Question: which of 13 crystals of three elements has a band gap of 2.7 eV, within 0.1 eV? The band gap is calculated with PBEsol+D3(BJ) in VASP 6.6.1, one candidate at a time. Before these calculations, the structures were relaxed with PBE+D3(BJ). Candidates and their known mean atomic mass:

| candidate | structure | mean atomic mass (u) |
|---|---|---|
| CdSnO2 | P4/nmm | 66 |
| AlB3As4 | Imm2 | 45 |
| Sn4Se5S3 | Cm | 80 |
| In4Se3S3 | P2/m | 79 |
| AlInS3 | Cm | 48 |
| Ga7InSe8 | P3m1 | 77 |
| Ga3Se2S | Cm | 67 |
| MgB2Cl8 | P-3m1 | 30 |
| AlOF | Pmmn | 21 |
| AlAuSe2 | Pmn2_1 | 95 |
| AlB5N6 | P-62m | 14 |
| AlB5Sb6 | P-62m | 68 |
| Sn3Te2Se4 | P-3m1 | 103 |

The choice rests on earlier results for crystals of three elements. In these, the band gap mostly falls as the mean atomic mass rises. First candidate: AlB3As4, giving 0.0 eV. Too low. Next comes a crystal with a lower mean atomic mass, AlB5N6 (14 u). Result: 2.7 eV. This is the crystal that was sought.